# Tuning the volume per atom of FeC5O5 (C2/c) through the pressure

For FeC5O5 (C2/c), the goal is a volume per atom of 13.55 Å³ within 0.10 Å³, and r2SCAN+D3(BJ) calculations in the unnamed code are used to find the pressure that achieves it. Only the settings 0, 1.5, 3 and 4.5 GPa were available for the calculations, and any answer must be drawn from them.

The search opens with a run at 0 GPa, which gives 15.04 Å³.

The value so far was too high. Because pressure lowers the volume per atom, the next run used 3 GPa, which gave 12.84 Å³.

A linear estimate from the last two runs points to about 2.0 GPa, so we run at 1.5 GPa, the closest available setting, and obtain 13.60 Å³.

The result falls within the tolerance, which ends the search after three runs.